Which of 10 crystals that contain vanadium has a band gap of 1.130 eV within 0.040 eV? To answer this, candidates were calculated one after another using vdW-DF-C09 as implemented in SIESTA. The following table lists, for each candidate, the formation energy established in earlier calculations.

\begin{tabular}{lr}
\hline
candidate & formation energy (eV/atom) \\
\hline
TaVSe5 (P-1) & -0.515 \\
VBiC2 (P3m1) & 0.833 \\
TaNb2VO10 (Pm) & -2.804 \\
VInO4 (Cmmm) & -2.099 \\
VInSi2O8 (I-4m2) & -2.325 \\
Mg3VO4 (Pm-3m) & -2.676 \\
NbVC (P3m1) & -0.509 \\
VWTe2SeS (P3m1) & -0.479 \\
Lu2VAsS8 (I-4m2) & -1.133 \\
Sr3VO4 (Pm-3m) & -2.598 \\
\hline
\end{tabular}

Previous results for crystals that contain vanadium show a general tendency for the band gap to be smaller when the formation energy is higher, and candidates were chosen with this in mind.

The calculation for NbVC, the first candidate, gives 0.000 eV.

The result is under the target, so we moved to TaNb2VO10, a crystal with a lower formation energy (-2.804 eV/atom). Its value is 1.349 eV.

A straight line through the last two results puts the target at a formation energy of about -2.431 eV/atom. Of the remaining candidates, VInSi2O8 comes closest (-2.325 eV/atom), and it gives 1.114 eV.

This crystal is therefore the one sought, and the search ends here.